The task is to find which of 12 crystals of space group Pmn2_1 that contain oxygen has a density of 10.6 g/cm³, to within 0.1 g/cm³. Calculations with r2SCAN in VASP give the density of one candidate at a time. The known mean atomic mass of the candidates is collected in the following table.

\begin{tabular}{lr}
\hline
candidate & mean atomic mass (u) \\
\hline
ZrNbO4 & 41 \\
TiNbO4 & 34 \\
LaAlBi2O6 & 68 \\
CdSeO4 & 43 \\
TiWO4 & 49 \\
HfSnO4 & 60 \\
CrHO2 & 21 \\
TaIrO4 & 73 \\
CdBi2O6 & 70 \\
GaHO2 & 26 \\
ZrSiO4 & 31 \\
AlHO2 & 15 \\
\hline
\end{tabular}

Earlier results indicate that, within crystals of space group Pmn2_1 that contain oxygen, the density is mostly higher where the mean atomic mass is higher. This trend guides the selection.

The search starts with CdSeO4, whose density comes out at 5.2 g/cm³. Too low, so we pick a crystal with a higher mean atomic mass. The choice is TaIrO4, at 73 u, which gives 10.6 g/cm³. The search therefore ends with this crystal, after two runs.